Which of 12 crystals of four elements has a formation energy of -1.230 eV/atom, within 0.090 eV/atom? We answer this by calculating candidates one by one with PBEsol in GPAW 26.7.0. Earlier calculations give the volume per atom for every candidate, as listed in the following table.

```json
[
  {"candidate": "Zr10AlSnPb6 (P-31m)", "volume per atom (Å³)": 21.88},
  {"candidate": "MnCdAu2Cl6 (R3)", "volume per atom (Å³)": 22.98},
  {"candidate": "LaTi2RuO6 (Cm)", "volume per atom (Å³)": 11.79},
  {"candidate": "Al2InSbP2 (Cm)", "volume per atom (Å³)": 24.55},
  {"candidate": "TiTa2Nb5C4 (P3m1)", "volume per atom (Å³)": 13.60},
  {"candidate": "ZnSnSbP (I2_12_12_1)", "volume per atom (Å³)": 26.27},
  {"candidate": "Ba2NbPbO6 (P4/mmm)", "volume per atom (Å³)": 15.15},
  {"candidate": "Ga3In3Sb4As2 (Cm)", "volume per atom (Å³)": 29.30},
  {"candidate": "CoPt5Si2Ge (Amm2)", "volume per atom (Å³)": 14.18},
  {"candidate": "Na2SrSiS4 (P-42c)", "volume per atom (Å³)": 25.40},
  {"candidate": "LiAl2AgTe4 (I-4)", "volume per atom (Å³)": 29.63},
  {"candidate": "HfNbCN (R3m)", "volume per atom (Å³)": 11.29}
]
```

Earlier results help here. Among crystals of four elements, those whose volume per atom is larger mostly have a formation energy that is higher, and this guides the choice.

The first candidate is MnCdAu2Cl6, and its formation energy comes out as -0.634 eV/atom.

This is too high, so we turn to a crystal with a smaller volume per atom: CoPt5Si2Ge, with 14.18 Å³. It gives -0.517 eV/atom.

Against expectation, CoPt5Si2Ge moved away from the target, a reminder that the volume per atom is only a rough guide. Since the result is too high, we move to HfNbCN, whose volume per atom of 11.29 Å³ is smaller. Its result is -1.231 eV/atom.

That settles the search: this crystal is the one that was looked for.